To pin down the strain along [1-100] under uniaxial stress at which ScInN2 (R-3m) had a density of 6.35 g/cm³, within 0.01 g/cm³, a series of PBE runs was made in VASP. Only a fixed set of settings was available for the simulations: 0, +1.5, +3 and +4.5 %.

At +3 %, the starting point, the result was 6.24 g/cm³. The value so far was too low. Since stretching a crystal usually lowers its density, the next run used +1.5 %, which gave 6.30 g/cm³.

According to a linear estimate from the last two points, the target lay at about +0.2 %. The run at 0 %, the nearest setting, gave 6.35 g/cm³. That settled it. The result lay within the tolerance, and three runs had been enough.